Among 10 crystals that contain nickel, I searched for the one whose transverse speed of sound is 2.44 km/s, with a tolerance of 0.03 km/s. I calculated the transverse speed of sound for each candidate in turn using EAM in LAMMPS. The candidates and their known mean atomic mass are given in the following table.

```
candidate,mean atomic mass (u)
Fe2NiPt (R-3m),91.4
FeNi2Au (Pmma),92.6
Ni2PdPt (R-3m),104.7
FeNi2Pt (P2/m),92.1
CoNiPt2 (R-3m),126.9
Ni2AgAu (Pmm2),105.6
FeNi2Pt3 (P2/m),126.4
Ni12PdPt2 (C2/m),80.1
Fe2NiCu2 (Immm),59.5
Fe3Co3Ni2 (P2/c),57.7
```

Since earlier results for crystals that contain nickel show that a higher mean atomic mass mostly means a lower transverse speed of sound, I used the mean atomic mass to decide where to look next. The first candidate I calculated was Fe2NiCu2, and its transverse speed of sound came out as 2.24 km/s. Because the result was too low, I looked for a lower mean atomic mass and chose Fe3Co3Ni2 at 57.7 u. I got 2.45 km/s. I reached the target with Fe3Co3Ni2 at 2.45 km/s, after two runs.